We screen 11 films that contain niobium for a surface energy of 1.95 J/m², within 0.10 J/m², calculating one candidate after another with PBEsol in Quantum ESPRESSO.

The table lists the mean nearest-neighbour distance of the candidates, taken from earlier calculations.

```
candidate	crystal structure	film	mean nearest-neighbour distance (Å)
HfNbO4(100)	I-4m2	4.0 Å	1.936
TiNbCu2(100)	P2/m	14.4 Å	2.614
Li2NbSbO6(010)	Amm2	6.6 Å	1.876
NbAs(110)	I4_1md	6.1 Å	2.546
ZrNb3C2N2(11-20)	P3m1	6.1 Å	2.087
NbPd3(100)	I4/mmm	5.8 Å	2.682
LaNbSi2O8(100)	I-4m2	6.9 Å	1.730
Nb2W3(110)	C2/m	8.5 Å	2.636
NbVCO(11-20)	R3m	6.1 Å	1.982
NbMo2(100)	Fmmm	6.3 Å	2.590
Nb3B2(100)	P4/mbm	12.3 Å	2.167
```

The choice is guided by earlier results for films that contain niobium: where the mean nearest-neighbour distance is larger, the surface energy is mostly higher as well.

The search begins with Nb3B2(100), at 3.50 J/m².

The value is above the target. A candidate with a smaller mean nearest-neighbour distance, LaNbSi2O8(100) at 1.730 Å, gives 0.48 J/m².

By a straight line through the two latest results, the target lies near a mean nearest-neighbour distance of 1.943 Å. HfNbO4(100), at 1.936 Å, is nearest and gives 0.79 J/m².

This is too low, so a crystal with a larger mean nearest-neighbour distance is next: ZrNb3C2N2(11-20), at 2.087 Å. It gives 3.14 J/m².

A linear estimate from the last two results gives a mean nearest-neighbour distance of about 2.011 Å. The closest remaining candidate, NbVCO(11-20) at 1.982 Å, yields 2.61 J/m².

Of the values computed in five runs, the one for NbVCO(11-20) (2.61 J/m²) came closest. By those results and the search rule, the wanted crystal should have a mean nearest-neighbour distance between 1.936 Å and 1.982 Å. No untried candidate falls there, so the search ends without a result.